# Uniaxial stress of TiIr3O8 (Cmmm) as a function of strain along [001] under uniaxial stress

We search for the strain along [001] under uniaxial stress that brings the uniaxial stress of TiIr3O8 (Cmmm) to -3.383 GPa within 0.400 GPa, using SevenNet-0 in SevenNet. We can run calculations only at -2, -1, +1 and +2 %.

At -1 %, the first run yields -1.799 GPa. The current result is too high, and more stretching needs more tensile stress. The search therefore tries -2 % next and obtains -3.474 GPa. That result meets the tolerance, and the search ends after two runs.